At which pressure does the c-axis lattice thermal conductivity at 300 K of Zr2SN2 (P-3m1) come to 12.41 W/(m K), within 0.40 W/(m K)? This question is addressed by PET-OMAD-S calculations performed with UPET 0.3.1. No settings other than 0, 2, 4 and 8 GPa were included in the calculations.

At 8 GPa, the first run returns 16.83 W/(m K).
The starting setting lay at the end of the available range and produced a value that was too high. Only settings on one side are thus admissible, and 2 GPa, tested next, gives 11.71 W/(m K).
The runs at 2 GPa and 8 GPa lie on either side of the target, so 4 GPa is tried next and yields 13.59 W/(m K).
Although the results for the adjacent settings 2 GPa and 4 GPa enclose the target of 12.41 W/(m K), neither is sufficiently close. The search therefore ends without a match, the best result being 11.71 W/(m K) for 2 GPa. Interpolating linearly gives an estimate of roughly 2.7 GPa.

For reference, the complete set of runs is given below in order of execution.

```
pressure (GPa)  c-axis lattice thermal conductivity at 300 K (W/(m K))
8                                                                16.83
2                                                                11.71
4                                                                13.59
```